The task is to find which of 9 crystals that contain sulfur comes to a density of 3.24 g/cm³, allowing 0.10 g/cm³. The candidates are calculated with PBEsol in VASP, one at a time. The following table gives the mean atomic mass of all candidates, which is known beforehand.

| candidate | structure | mean atomic mass (u) |
|---|---|---|
| Na2S | antifluorite | 26.0 |
| TiS3 | P2_1/m | 36.0 |
| AlAsS3 | I4/mcm | 39.6 |
| PbS | rock salt | 119.6 |
| Mg2BeS3 | Imm2 | 25.6 |
| CaGeS3 | cubic perovskite | 41.8 |
| SbS | rock salt | 76.9 |
| SiGeS4 | Cmmm | 38.2 |
| MgS | P6_3/mmc | 28.2 |

The choice of candidates was guided by a trend seen in earlier results for crystals that contain sulfur: those with a higher mean atomic mass mostly have a higher density. Starting with Mg2BeS3, the density comes out as 2.19 g/cm³. The result lies below the target, so AlAsS3 is tried next, as its mean atomic mass is higher (39.6 u). It gives 3.40 g/cm³. A straight line through the two latest results points to a mean atomic mass near 37.7 u. The remaining candidate closest to this is SiGeS4 (38.2 u). The calculation yields 3.46 g/cm³. The result for SiGeS4 does not follow the rule of thumb and lies further from the target. This means that other things besides the mean atomic mass play a part, and the search goes on. Since the result is above the target, a crystal with a lower mean atomic mass is chosen next. This is TiS3, whose mean atomic mass is 36.0 u, and it gives 3.30 g/cm³. This is within the tolerance of the target, so this crystal is the one that was looked for.